**Crystals that contain indium: search by elastic constant C11**

Among 13 crystals that contain indium, a crystal is sought whose elastic constant C11 is 197.3 GPa ± 10.0 GPa. Candidates are calculated one by one with PET-MAD-S 1.6 in UPET.

Values of volume per atom for the candidates, from earlier calculations:

| candidate | structure | volume per atom (Å³) |
|---|---|---|
| Al3InN4 | Pm-3m | 9.514 |
| AlGaIn2Sb4 | I-42m | 32.029 |
| In3Sb2P | P3m1 | 31.729 |
| Li3In | Fm-3m | 18.341 |
| Ca3Zr3In2N2 | P-4m2 | 20.262 |
| InPd2 | P6_3/mmc | 16.741 |
| InAlSb2 | R3m | 32.138 |
| In4GeSb2Se | I-42m | 32.165 |
| GaInN2 | P3m1 | 13.443 |
| Al5In2As5P2 | R3m | 23.687 |
| AlIn2Sb2As | I-4m2 | 30.893 |
| AlGa2In3P6 | P3m1 | 23.016 |
| Ti3InN4 | Pm-3m | 10.361 |

The choice is guided by earlier results for crystals that contain indium, in which a larger volume per atom was mostly accompanied by a lower elastic constant C11.

The first candidate is Ti3InN4, with an elastic constant C11 of 455.6 GPa.

The result exceeds the target. The next candidate has a larger volume per atom: Al5In2As5P2 (23.687 Å³), giving 121.0 GPa.

A straight line through the last two results puts the target at a volume per atom of about 20.648 Å³. Of the crystals left, Ca3Zr3In2N2 comes nearest, with 20.262 Å³, and gives 151.3 GPa.

A linear estimate gives about 15.062 Å³ for the volume per atom required. Among the candidates not yet calculated, GaInN2 is closest at 13.443 Å³. Its result is 257.1 GPa.

From a straight line through the two latest results, the volume per atom sought is about 17.297 Å³, so InPd2, whose volume per atom of 16.741 Å³ is nearest among those remaining, is calculated next. It gives 191.8 GPa.

The tolerance is met, and this crystal is the one looked for. The search took five runs.